### Setting the lattice parameter c of Sc3InB (Pm-3m) through adjustment of the share of In replaced by Sn

For Sc3InB (Pm-3m), the share of In replaced by Sn is sought at which the lattice parameter c equals 8.0620 Å within 0.0020 Å. The search uses r2SCAN as implemented in VASP. It should be borne in mind that the workflow permits runs at 0, 33.3, 66.7 and 100 % alone.

Run one is made at 33.3 % and gives 8.0918 Å. Too high so far. A second run, needed to establish the direction, is made at 100 % and returns 8.0617 Å. That lies within tolerance of the target of 8.0620 Å, and the search stops after two runs. If the runs are interpolated, 8.0620 Å itself would be reached at about 99.3 %.